## The biaxial strain in the (001) plane at which Ba2ZrS4 (I4/mmm) reaches a given maximum zone-centre phonon frequency without LO shift

To find the biaxial strain in the (001) plane at which Ba2ZrS4 (I4/mmm) has a maximum zone-centre phonon frequency without LO shift of 390 cm⁻¹ (within 2 cm⁻¹), calculations were run with PBEsol using VASP. The settings covered by the runs are -1, -0.5, 0, +0.5 and +1 %. No other settings can be checked with this data.

The search starts at 0 %, where the result is 367 cm⁻¹. Too low so far. A second point is needed to find the direction, and the run at −0.5 % gives 378 cm⁻¹. The last two runs define a straight line that meets the target at about −1.05 %. The nearest setting available is −1 %, where the calculation gives 389 cm⁻¹. That lies close enough to the target of 390 cm⁻¹, so no further runs are needed.